# Which of the crystals of three elements reaches the wanted band gap

The question here is which of 10 crystals of three elements has a band gap of 1.145 eV, within 0.100 eV. The band gap was calculated with r2SCAN+D3(BJ) in the unnamed plane-wave code, for one candidate at a time.

For each candidate, the volume per atom is already known from earlier calculations, as listed below.

```
candidate                 volume per atom (Å³)
RbWO3 (cubic perovskite)                 12.42
Mg2V2O7 (C2/m)                           11.91
Ga3InTe4 (P3m1)                          31.67
Mg2SiO4 (P-3m1)                          10.28
GeBiTe3 (P-31m)                          34.14
GaAlN2 (P3m1)                            10.80
ScSiS3 (P-31m)                           21.21
ScAlTe3 (P3m1)                           31.45
Sc4GaN5 (R-3m)                           10.84
Si2TeS3 (Cm)                             27.80
```

For crystals of three elements, earlier results indicate that the band gap is mostly smaller where the volume per atom is larger. The choice of candidates follows this trend.

The first candidate is Mg2SiO4, whose band gap comes out as 5.723 eV. This is above the target, so we turned to GeBiTe3, whose volume per atom of 34.14 Å³ is larger. Its result is 0.542 eV. Fitting a straight line to the last two results gives a volume per atom of about 31.36 Å³ for the target. The next candidate is ScAlTe3 (31.45 Å³), the nearest one remaining, which gives 0.601 eV. This is below the target, so we turned to Si2TeS3, whose volume per atom of 27.80 Å³ is smaller. Its result is 2.163 eV. After four runs, the search was stopped without a match. Read together with the selection rule, the computed values point to a volume per atom between 27.80 Å³ and 31.45 Å³, but none of the remaining candidates lies in that range. Of all results, that of ScAlTe3 came closest, at 0.601 eV.